## Solution: tuning the minimum direct gap of CdSnPb2Se4 (R3m) through the strain along [0001] under uniaxial stress

Problem: at which strain along [0001] under uniaxial stress does the minimum direct gap of CdSnPb2Se4 (R3m) reach 0.578 eV, within 0.009 eV? I answer this with SCAN+rVV10 calculations in VASP. I can only carry out calculations at -1.6, -0.8, 0, +0.8 and +1.6 % and at no other setting.

At 0 % I obtain 0.469 eV.

The value is below the target. To learn which direction raises it, I run a second point at -1.6 % and get 0.399 eV.

From the last two points, a straight line gives roughly +2.49 %. The closest setting I can use is +1.6 %, and it gives 0.580 eV.

That is within tolerance: +1.6 % gives 0.580 eV. I made three runs to get here.

For reference, here are all the runs described above, in the order they were carried out.

```
strain (%)	minimum direct gap (eV)
0	0.469
-1.6	0.399
1.6	0.580
```